Goal: find among 12 crystals of space group I-4m2 a crystal whose minimum direct gap is 1.7 eV, within 0.1 eV. Each candidate was calculated separately with r2SCAN in VASP. The structures used here had been relaxed beforehand with PBEsol.

The table below gives the known mean atomic mass of each candidate.

| candidate | mean atomic mass (u) |
|---|---|
| LiCr4SbO8 | 33.19 |
| NbAlSi2O8 | 25.34 |
| ZrGeO4 | 37.98 |
| B3Sb2P | 51.15 |
| Al2GaAs3 | 58.08 |
| Zn4CdSe5 | 76.88 |
| Al5As3P2 | 42.16 |
| ZrHfTi2O8 | 41.12 |
| GaIn2As3 | 87.35 |
| Ga2InSb2P | 88.13 |
| Hf2SiSnO8 | 52.65 |
| AlIn2Sb2P | 88.52 |

For crystals of space group I-4m2, earlier results indicated that the minimum direct gap is mostly smaller where the mean atomic mass is higher. The choice was guided by this. A first calculation for ZrGeO4 gave 4.0 eV. Since the result was too high, we chose Zn4CdSe5, with a higher mean atomic mass (76.88 u). Its result was 1.7 eV. It was within the tolerance, so this crystal was the one sought and the search stopped.